The target is a longitudinal speed of sound of 7.048 km/s for Sc2GeO5 (C2/c), with a tolerance of 0.010 km/s. The share of Sc replaced by Ga is varied between runs, each calculated with r2SCAN in the unnamed code. At settings other than 0, 33.3, 41.7, 91.7 and 100 %, no runs could be done.

The search begins at 0 %, where the result is 7.839 km/s. The first run was made at one end of the available range of settings, and its value was too high. Only settings on one side therefore remain, and the next run, at 41.7 %, gives 7.388 km/s. A linear estimate from the last two results places the target near 73.1 %. The run is made at 91.7 %, the closest available setting, and yields 7.046 km/s. The result therefore agrees with the target of 7.048 km/s within the tolerance, and no further run is needed.